We look for the biaxial strain in the (010) plane that brings the mean nearest-neighbour distance of NiCu2Ag3Sn2 (Pmm2) to 2.6719 Å, within 0.0007 Å, calculating each setting with LDA in CP2K. We can only run the calculations at -1.5, -1, -0.5 and 0 %.

First setting: 0 %. Result: 2.6799 Å. So far the result is too high. We know that stretching a crystal usually moves its atoms apart, so the next run uses −0.5 %. It gives 2.6755 Å. A linear estimate based on the last two runs gives −0.91 %. Next is −1 %, the closest available setting, with a result of 2.6715 Å. The run at −1 % gives 2.6715 Å, which meets the target of 2.6719 Å. The search ends here after three runs.